Aim: find which of 10 sheets that contain tellurium reaches a minimum direct gap of 1.1 eV, give or take 0.1 eV. Method r2SCAN+rVV10, program VASP 6.6.1, one crystal at a time. Earlier calculations give the following mean nearest-neighbour distance for the candidates:

<table>
<tr><th>candidate</th><th>form</th><th>mean nearest-neighbour distance (Å)</th></tr>
<tr><td>InSbTeSe2</td><td>single layer</td><td>2.814</td></tr>
<tr><td>SnTe</td><td>3 layers</td><td>2.925</td></tr>
<tr><td>Ge2BiSb3Te8</td><td>single layer</td><td>2.951</td></tr>
<tr><td>WTeS</td><td>single layer</td><td>2.525</td></tr>
<tr><td>MoTeS</td><td>single layer</td><td>2.523</td></tr>
<tr><td>BiSbTeSe2</td><td>2 layers</td><td>2.902</td></tr>
<tr><td>InGeSbTe4</td><td>single layer</td><td>2.944</td></tr>
<tr><td>MoTe2</td><td>turned 180°, Te over a hollow</td><td>2.724</td></tr>
<tr><td>Mo2TeS3</td><td>single layer</td><td>2.452</td></tr>
<tr><td>GeSb2Te2S2</td><td>single layer</td><td>2.784</td></tr>
</table>

In earlier results for sheets that contain tellurium, mean nearest-neighbour distances and minimum direct gaps mostly move in opposite directions, a larger mean nearest-neighbour distance with a smaller minimum direct gap. That guides which candidate I try.

The first crystal I calculate is Ge2BiSb3Te8, with a minimum direct gap of 0.6 eV.

The result is too low. Next is MoTe2, with a mean nearest-neighbour distance of 2.724 Å, which is smaller. It gives 1.1 eV.

It matches 1.1 eV within the tolerance, so this is the crystal I wanted.